# Screening crystals of space group Ama2 by mean nearest-neighbour distance

The task is to find which of 14 crystals of space group Ama2 comes to a mean nearest-neighbour distance of 2.333 Å, allowing 0.010 Å. The candidates are calculated with MACE-MPA-0 in MACE 0.3.16, one at a time. The table below lists the known mean atomic mass for each of the candidates.

```
candidate   mean atomic mass (u)
TiW3                      149.85
GaInAg2S4                  66.07
GaCd2AgO4                  58.30
Al4Sb2AsP                  57.17
ZnCu2GeS4                  49.17
AlWMo2                    100.68
AlCuTe2                    86.43
WMo                       139.90
NiCu2Sn                    76.12
GaInAg2Te4                113.84
Cr2MoSi                    57.01
CdCu2GeS4                  55.05
MgAg2GeSe4                 78.57
GaInAg2Se4                 89.52
```

The choice of candidates was guided by a trend seen in earlier results for crystals of space group Ama2: those with a higher mean atomic mass mostly have a larger mean nearest-neighbour distance.

For the first candidate, Cr2MoSi, the calculated mean nearest-neighbour distance is 2.373 Å. This is too high, so the next candidate has a lower mean atomic mass: ZnCu2GeS4, with 49.17 u. It gives 2.263 Å. A straight line through the two latest results points to a mean atomic mass near 54.16 u. The remaining candidate closest to this is CdCu2GeS4 (55.05 u). The calculation yields 2.303 Å. Since no untried candidate has a mean atomic mass between 55.05 u and 57.01 u, which is where the results and the search rule place the wanted crystal, the search ends without a result. CdCu2GeS4 came closest, with 2.303 Å.